The question is which of 11 crystals of three elements has an electronic permittivity of 6.58, to within 0.30. Candidates are calculated one after the other with PBEsol in Quantum ESPRESSO. The crystal structures were relaxed beforehand with PBE. The table below lists the band gap for each candidate. These values come from earlier calculations.

| candidate | band gap (eV) |
|---|---|
| ZnBeO2 (P3m1) | 2.08 |
| SrZrO3 (cubic perovskite) | 3.24 |
| Rb2PtCl6 (Fm-3m) | 1.84 |
| SiGeO4 (F-43m) | 4.08 |
| Cs3BrCl2 (P-3m1) | 4.53 |
| BaTiO3 (cubic perovskite) | 1.71 |
| TiSiO4 (F-43m) | 4.04 |
| HfGeO4 (Cmmm) | 1.47 |
| ScGaN2 (Pmmn) | 1.43 |
| LiNbO2 (P6_3/mmc) | 1.62 |
| AsH4F (P6_3mc) | 4.98 |

Earlier work on crystals of three elements links the band gap to the electronic permittivity inversely. Where the band gap is larger, the electronic permittivity mostly falls. This guides the selection.

The first candidate is Rb2PtCl6. Its electronic permittivity comes out as 3.09. This result is too low. A crystal with a smaller band gap is taken next. This is ScGaN2, with a band gap of 1.43 eV, and it gives 9.33. Fitting a straight line through the last two results points to a band gap of about 1.61 eV. LiNbO2 is the closest candidate left, at 1.62 eV, and gives 8.62. The value exceeds the target, so the search moves to a larger band gap. The next candidate, BaTiO3, has 1.71 eV. It yields 6.75. This crystal meets the target of 6.58 within the tolerance. Four runs were needed in total.